For BP (zinc blende), the thickness of a film with (110) faces is sought that gives an ionisation energy of 5.579 eV to within 0.010 eV. Each setting is evaluated with PBE in the unnamed plane-wave code. Runs can be carried out at 6.4, 8, 9.6 and 11.3 Å, and at no other settings.

A first calculation is made at 8 Å and gives 5.687 eV.

This is above the target, and a single run does not show in which direction to move, so a second run is made at 6.4 Å. It gives 5.769 eV.

Reversing direction after the wrong step, the next run is made at 9.6 Å and yields 5.582 eV.

Since the target of 5.579 eV is met within the tolerance, the search stops here.

All calculations made in the course of the search appear in the following table, in chronological order.

| thickness (Å) | ionisation energy (eV) |
|---|---|
| 8 | 5.687 |
| 6.4 | 5.769 |
| 9.6 | 5.582 |